A crystal with a bulk modulus of 57.29 GPa, within 7.00 GPa, is sought among 9 crystals of two elements. One candidate at a time is calculated with revPBE in ABINIT.

For each candidate, the mean nearest-neighbour distance has been calculated before. These values are summarised in the table that follows.

| candidate | structure | mean nearest-neighbour distance (Å) |
|---|---|---|
| AlIr | CsCl type | 2.62 |
| MgO | rock salt | 2.14 |
| ZnSe | zinc blende | 2.51 |
| MgSe | rock salt | 2.77 |
| AlRh | CsCl type | 2.61 |
| Si3C5 | P-43m | 1.75 |
| ZnTe | zinc blende | 2.70 |
| SiC3 | P-4m2 | 1.70 |
| Si5C3 | P-43m | 2.00 |

Earlier results are available for crystals of two elements. They show that the bulk modulus mostly falls as the mean nearest-neighbour distance rises, so a larger mean nearest-neighbour distance points to a lower bulk modulus. This guides the selection.

The first calculation, for Si3C5, gives 232.36 GPa.

Since the value is too high, AlRh is taken next for its larger mean nearest-neighbour distance of 2.61 Å. The result is 188.49 GPa.

The result is above the target. A larger mean nearest-neighbour distance is chosen next: MgSe, with 2.77 Å, which gives 57.36 GPa.

This value is within the tolerance. The search ends with this crystal, after three runs.